Here the question is at what strain along [010] under uniaxial stress the density of Cr3Mo (Cmmm) comes to 8.10 g/cm³ within 0.01 g/cm³, and it is answered by SevenNet-l3i5 calculations run in SevenNet 0.13.0. At 0, +1, +2 and +3 %, and at no other setting, runs could be performed.

Starting at 0 %, the calculation yields 8.16 g/cm³. Given that stretching a crystal usually lowers its density, and that the value so far is too high, the next setting is +1 %. It gives 8.14 g/cm³. The linear estimate based on the last two runs is about +3.0 %. Running at the nearest available setting, +3 %, yields 8.08 g/cm³. From a straight line through the two most recent results, the target should be met at roughly +2.3 %. At +2 %, the nearest available setting, the result is 8.11 g/cm³. This lies within the tolerance, so the search ends here.

For reference, the runs discussed above are summarized below in chronological order.

```
strain (%)	density (g/cm³)
0	8.16
1	8.14
3	8.08
2	8.11
```